The goal is to find the share of F replaced by Cl at which the maximum zone-centre vibration frequency for SrF2 (fluorite) comes to 240.08 cm⁻¹, within 7.00 cm⁻¹. I ran PBEsol calculations in VASP at several settings. For reference, the setup only allows runs at 0, 25, 50, 87.5 and 100 %.

At 0 %, the first calculation comes out at 350.76 cm⁻¹. Since the first run used an extreme setting and its value was too high, the search can only move one way from there. The next run, with 25 %, gave 306.49 cm⁻¹. Going by a straight line through the previous two points, the target should be near 63 %. At 50 %, the nearest setting on offer, the result is 242.62 cm⁻¹. That sits within the tolerance of the target, so no further runs are needed. Total: three runs.